# The volume per atom of CdHg3SeS3 (Amm2) as a function of share of Hg replaced by Mg

For CdHg3SeS3 (Amm2), we search for the share of Hg replaced by Mg that gives a volume per atom of 24.985 Å³ within 0.100 Å³. The runs use r2SCAN in VASP 6.6.1. Calculations are available only at 0, 33.3, 66.7 and 100 %.

We start at 0 %. This gives 26.839 Å³. The search began at an end of the available settings. That result exceeds the target. The next candidate is 66.7 %, on the only side left. It yields 24.959 Å³. The tolerance is met, and the search ends here.